### Finding the biaxial strain in the (0001) plane that gives BN (P-6m2) the wanted mean nearest-neighbour distance

Using GPAW 26.7.0 with LDA, I looked for the biaxial strain in the (0001) plane at which the mean nearest-neighbour distance of BN (P-6m2) came to 1.391 Å, allowing a deviation of 0.004 Å. The calculations could only be run at -3, -1.5, 0, +1.5 and +3 %.

I started at 0 %, which gave 1.437 Å. With the result too high, I used the fact that stretching a crystal usually moves its atoms apart to pick the side of the next step. −1.5 % gave 1.415 Å.

The last two runs, joined by a straight line, pointed to about −3.1 %. The closest setting I could use was −3 %, and it gave 1.394 Å. Since that was close enough to 1.391 Å, no further runs were needed.